Using Quantum ESPRESSO 7.5 at the PBEsol level, we search for the share of Se replaced by S at which CdSe (zinc blende) attains a volume per atom of 27.418 Å³, to within 0.200 Å³. No settings other than 0, 25, 50, 75 and 100 % were included in the calculations.

At 50 %, the first run returns 26.486 Å³. With the result too low and only one point available, the trend cannot be inferred, so we also calculate at 75 %, obtaining 25.634 Å³. A straight line through the last two runs reaches the target at approximately 23 %. The nearest available setting, 25 %, gives 27.337 Å³. Agreement with 27.418 Å³ is thus achieved within the tolerance, concluding the search after three runs.